Selecting from crystals that contain ruthenium by mean nearest-neighbour distance

To find a mean nearest-neighbour distance of 2.6984 Å within 0.0200 Å among 14 crystals that contain ruthenium, candidates are calculated one at a time with PBEsol in GPAW. Each candidate's mean atomic mass, already known, is listed in the table.

| candidate | structure | mean atomic mass (u) |
|---|---|---|
| Ba2ZrRuO6 | Fm-3m | 56.29 |
| NbRuN | P3m1 | 69.33 |
| TaRuC2 | P-6 | 76.51 |
| PtRu2 | R32 | 132.41 |
| GaNi2Ru | Heusler | 72.04 |
| NiRuSi2 | P4/mmm | 53.98 |
| RuO2 | rutile | 44.36 |
| Ru2W3Mo | Amm2 | 141.60 |
| Al2CoRu | P4/mmm | 53.49 |
| Ti2Al3AgRu4 | P4mm | 68.88 |
| RuWP2 | Pmn2_1 | 86.71 |
| FeRu2Sn | Heusler | 94.17 |
| CeFeRu | Imma | 99.01 |
| Ba2TiRuO6 | P4/mmm | 51.96 |

Since earlier results for crystals that contain ruthenium show that a higher mean atomic mass mostly goes with a larger mean nearest-neighbour distance, the choice follows this trend. First, PtRu2 is calculated, giving 2.6762 Å. Too low. The next candidate has a higher mean atomic mass: Ru2W3Mo, at 141.60 u, gives 2.6891 Å. It is thus the crystal sought, identified after two runs.